**Band gap of Al3InO6 (R3) tuned by biaxial strain in the (11-20) plane**

The question was at which biaxial strain in the (11-20) plane the band gap of Al3InO6 (R3) came to 5.083 eV, within 0.020 eV. This was answered by HSE06@PBE calculations in GPAW. The calculations started from structures already relaxed with PBEsol. Only the settings -1.5, 0, +1.5 and +3 % were available for runs.

The series began at 0 %, with a result of 5.421 eV. Too high. With only one point the direction was not known, so a second run followed at +3 %, giving 5.092 eV. That met the target within the tolerance. The search was closed after two runs.